We search 12 crystals of three elements for a formation energy of -2.090 eV/atom, with a tolerance of 0.100 eV/atom, calculating one candidate at a time with WC in SIESTA 5.4.2.

For each candidate the volume per atom is known from earlier work, and the values are shown below.

| candidate | volume per atom (Å³) |
|---|---|
| ZrTiO4 (I4_1/a) | 10.69 |
| Ta3Pt5W2 (P4/mmm) | 15.62 |
| NiCu2Ag (P4/mmm) | 12.50 |
| HfTiO4 (Cmmm) | 11.40 |
| Hf3Si3N8 (Pm) | 13.37 |
| Ti3VO8 (Cmmm) | 10.22 |
| CaMn4O8 (R-3m) | 11.63 |
| LaAsO4 (I4_1/a) | 13.29 |
| HgSO4 (F-43m) | 25.51 |
| Nb4Sb2O (P-6m2) | 18.53 |
| SrZnO2 (Cmcm) | 13.66 |
| Ag3AsO3 (R3c) | 13.92 |

For crystals of three elements, previous calculations suggest that the volume per atom and the formation energy tend to rise together. We choose the next candidate on that basis.

For Hf3Si3N8, the first candidate, the calculated formation energy is -1.473 eV/atom. The result is above the target, so we move to a crystal with a smaller volume per atom. We choose HfTiO4 (11.40 Å³), which gives -3.387 eV/atom. The last two results, joined by a straight line, point to a volume per atom near 12.73 Å³. We therefore try NiCu2Ag (12.50 Å³), the nearest remaining candidate, and obtain 0.164 eV/atom. A linear estimate from the last two results suggests a volume per atom of about 11.80 Å³. Among those left, CaMn4O8 is nearest, with 11.63 Å³. Its result is -2.152 eV/atom. That matches the target of -2.090 eV/atom within the tolerance, and the search is complete after four runs.